The task is to find which of 16 sheets that contain zinc has an in-plane Young's modulus of 21.27 N/m, give or take 3.00 N/m. Each candidate is calculated in turn with PBEsol, using GPAW.

Earlier calculations already provide the mean nearest-neighbour distance of each candidate, as listed below.

\begin{tabular}{lr}
\hline
candidate & mean nearest-neighbour distance (Å) \\
\hline
ZnAl2S4 & 2.2597 \\
ZnCdI4 & 2.8587 \\
Zn2PBr & 2.3496 \\
CaZnBr4 & 2.6668 \\
ZnCdF4 & 2.0794 \\
MgZnCl4 & 2.4592 \\
ZnCdCl4 & 2.4847 \\
ZnGeBr6 & 2.5042 \\
ZnSnSe2 & 2.5449 \\
Zn2PCl & 2.3212 \\
CaZnCl4 & 2.5038 \\
ZnGa2Se4 & 2.4199 \\
ZnTe & 2.6804 \\
ZnCl2 & 2.4453 \\
ZnCdBr4 & 2.6402 \\
Zn2PI & 2.3929 \\
\hline
\end{tabular}

The choice of candidates is guided by what earlier results show for sheets that contain zinc: a larger mean nearest-neighbour distance usually comes with a lower in-plane Young's modulus.

For Zn2PBr, tried first, the in-plane Young's modulus is 57.21 N/m. This is too high, so the next candidate should have a larger mean nearest-neighbour distance: ZnCdBr4, with 2.6402 Å. It gives 30.30 N/m. A linear estimate from the two latest results suggests a mean nearest-neighbour distance of roughly 2.7377 Å. Among those not yet tried, ZnTe is nearest, with 2.6804 Å. Its result is 19.40 N/m. The target of 21.27 N/m has now been reached closely enough, and this crystal ends the search after three runs.